Target mean nearest-neighbour distance of Ga3InP4 (R3m): scan over strain along [1-100] under uniaxial stress

This search looked for the strain along [1-100] under uniaxial stress at which Ga3InP4 (R3m) had a mean nearest-neighbour distance of 2.4037 Å, within 0.0005 Å. All runs used PBE in VASP 6.6.1. Calculations were possible only at -2.4, -1.2, 0, +1.2 and +2.4 %, so the search was restricted to these settings.

Starting at -2.4 %, the calculation returned 2.3944 Å.

Because stretching a crystal usually moves its atoms apart, a value that was too low pointed towards -1.2 %. The run at -1.2 % gave 2.3976 Å.

The last two runs, joined by a straight line, pointed to about +1.1 %. The next run was therefore made at +1.2 %, the nearest available setting, and gave 2.4022 Å.

A linear estimate from the last two runs put the target at about +2.0 %, so we ran at +2.4 %, the closest setting available. It gave 2.4035 Å.

This was close enough to the target, and we stopped the search at that point.